# The density of crystals of four elements: locating a match

We look for a crystal with a density of 4.59 g/cm³ within 0.20 g/cm³ among 13 crystals of four elements. Each candidate gets its own PBE calculation in CP2K.

For each candidate, the mean atomic mass is already known:

| candidate | structure | mean atomic mass (u) |
|---|---|---|
| KYTeS | R3m | 71.92 |
| VWMoC | P3m1 | 85.69 |
| CeGaNi2P | I4mm | 71.64 |
| ReMoTe2C2 | P2/m | 93.56 |
| NbSi2Ge2C | Imm2 | 51.06 |
| ZrWSi2Ge2 | C2 | 79.42 |
| Sr2ZrTiO6 | Fm-3m | 41.03 |
| TiGe2SnO6 | Amm2 | 40.78 |
| Zn3Sn5SeS7 | P3m1 | 68.32 |
| YV2BiO8 | I-4 | 43.98 |
| Ga2In2Sb3As | R3m | 101.16 |
| ScAlGaN3 | P3m1 | 30.61 |
| K3Cr2AgO8 | P-3m1 | 32.65 |

Earlier results for crystals of four elements show that those with a higher mean atomic mass mostly have a higher density. We use this to guide the choice.

First we compute Ga2In2Sb3As and find a density of 5.25 g/cm³. The value lies above the target, so the next candidate has a lower mean atomic mass: ReMoTe2C2 at 93.56 u, giving 8.63 g/cm³. The result for ReMoTe2C2 moves away from the target, against the rule of thumb, so the mean atomic mass is not all that counts. The search continues. We need a lower mean atomic mass and take NbSi2Ge2C, with 51.06 u. It returns 4.68 g/cm³. This meets the target 4.59 g/cm³, so this crystal is the one we look for. The search ends after three runs.